Task: find, among 14 crystals of four elements, a crystal whose band gap is 3.158 eV (tolerance 0.100 eV). Method: LAK, program: VASP 6.6.1, one candidate per run. The geometries come from an earlier relaxation with PBE.

The table below gives the known mean atomic mass of each candidate.

```
candidate            mean atomic mass (u)
AlGa2InSe6 (R3)                     75.51
BaSrRu2O6 (Imm2)                    52.31
Sc2Al3GaN6 (P-1)                    27.05
La2AlCo2As (P4mm)                   82.93
SnPb2TeS2 (I4mm)                   120.80
HfNbSiC (R3m)                       77.87
K2NbSbO6 (Fm-3m)                    38.89
RbLiTa2O6 (R32)                     55.03
Sr2HfTiO6 (C2/m)                    49.76
Ba3Zr2TaO9 (P4/mmm)                 61.29
Sr2ZrTiO6 (I4/m)                    41.03
VWCl2F6 (Fm-3m)                     41.97
LuYSi2O7 (C2)                       39.28
Y2ScAlO6 (Fm-3m)                    34.57
```

Within crystals of four elements, earlier results show that candidates with a higher mean atomic mass mostly have a smaller band gap. The next candidate is chosen accordingly.

1. For LuYSi2O7, the first candidate, the calculated band gap is 5.218 eV.
2. Since the value exceeds the target, we move to a higher mean atomic mass and take AlGa2InSe6, whose mean atomic mass is 75.51 u. The result is 0.248 eV.
3. Fitting a straight line to the last two results gives a mean atomic mass of roughly 54.30 u. Of those left, RbLiTa2O6 (55.03 u) is nearest, and its value is 2.942 eV.
4. A straight line through the last two results puts the target at a mean atomic mass of about 53.39 u. Of the remaining candidates, BaSrRu2O6 comes nearest (52.31 u). It gives 0.000 eV.
5. Against expectation, BaSrRu2O6 moved the result away from the target. The mean atomic mass alone does not determine the outcome. The search goes on. To raise the result, Sr2ZrTiO6 is taken next, with a lower mean atomic mass of 41.03 u. It gives 3.216 eV.

This crystal meets the target 3.158 eV within the tolerance, so it is the one sought. The search ends after five runs.